## Determination of the strain along [110] under uniaxial stress at which BaSnO3 (cubic perovskite) attains a specified transverse strain

Which strain along [110] under uniaxial stress gives BaSnO3 (cubic perovskite) a transverse strain of -0.246 %, to a tolerance of 0.040 %? Runs with rigid-ion Morse in LAMMPS 22 Jul 2025 settle the question. The available runs are limited to the settings -1.5, -0.75, +0.75 and +1.5 %.

The initial run is made at -1.5 % and gives 0.380 %. The search has so far produced a value that is too high. Because a crystal that is stretched in one direction usually shrinks across it, it proceeds to +0.75 %, where the result is -0.182 %. The change was in the right direction but too small, and +1.5 %, further along, is tried next, giving -0.359 %. No available setting meets the target. Settings +0.75 % and +1.5 % are adjacent and bracket -0.246 %, yet both miss it by more than the tolerance. The nearer result, -0.182 %, comes from +0.75 %, and a straight line between the two results crosses the target at roughly +1.02 %.